**Dependence of the density of TiVO4 (Pmmm) on biaxial strain in the (001) plane**

The question was at which biaxial strain in the (001) plane the density of TiVO4 (Pmmm) comes to 4.415 g/cm³, within 0.005 g/cm³. We answered it with PBE calculations in VASP. Calculations are available only at -1.5, -1, -0.5 and 0 %.

At 0 %, the first calculation gave 4.346 g/cm³.

So far the result is too low. It is known that stretching a crystal usually lowers its density. The search therefore moves to -0.5 %. There the value is 4.382 g/cm³.

A linear estimate from the last two runs places the target near -0.96 %. We used the nearest available setting, -1 %, and obtained 4.418 g/cm³.

This lies within the tolerance of the target value. No further runs are needed.